We want the band gap of Nb2MoO8 (Cmm2) to come to 1.91 eV, within 0.01 eV, and ask which strain along [010] under uniaxial stress achieves this. The answer comes from MGGAC calculations in VASP. Before these calculations, the structures were relaxed with a different method, HSE06. We can carry out runs at -3.6, -2.4, -1.2 and 0 % and at no other settings.

The search opens with a run at 0 %, which gives 1.86 eV. Starting at an end of the range gave a value that was too low. That leaves a single direction to search in, and the next choice is -1.2 %. It yields 1.89 eV. By a straight-line estimate from the two latest runs, we need about -2.0 %. The closest setting is -2.4 %, which gives 1.92 eV. This meets the tolerance, and no further runs are needed.

The table below lists all runs described above, in the order in which they were carried out.

| strain (%) | band gap (eV) |
|---|---|
| 0 | 1.86 |
| -1.2 | 1.89 |
| -2.4 | 1.92 |